### Screening crystals that contain niobium for a target minimum direct gap

The task is to identify, among 10 crystals that contain niobium, a crystal whose minimum direct gap equals 1.7 eV within 0.1 eV. Calculations are performed with PBE in Quantum ESPRESSO for one candidate at a time. The starting point is the mean nearest-neighbour distance of the candidates, taken from earlier calculations and given in the following table.

| candidate | structure | mean nearest-neighbour distance (Å) |
|---|---|---|
| Ca2ScNbO6 | P4/mmm | 2.1161 |
| Nb3Ga3N8 | Pm | 1.9379 |
| TaNbS5 | Pmn2_1 | 2.2671 |
| NaNbO3 | cubic perovskite | 2.1536 |
| K2NaNb3S9 | P3m1 | 2.4900 |
| Mg2ScNbO6 | P4/mmm | 2.0838 |
| TaNbO5 | Pmn2_1 | 1.8866 |
| Li2TaNbO6 | P4/mmm | 2.1315 |
| Nb2PbO6 | R3 | 1.9718 |
| Sr2ScNbO6 | P4/mmm | 2.1450 |

Since earlier results for crystals that contain niobium show a smaller minimum direct gap mostly accompanying a larger mean nearest-neighbour distance, this relation serves as a guide in the search.

The calculation for Ca2ScNbO6, the first candidate, yields 1.5 eV. Because the last result is too low, we move to Mg2ScNbO6, whose mean nearest-neighbour distance of 2.0838 Å is smaller. The calculation yields 1.7 eV. With this value inside the tolerance, the crystal sought has been found, and the search ends after two runs.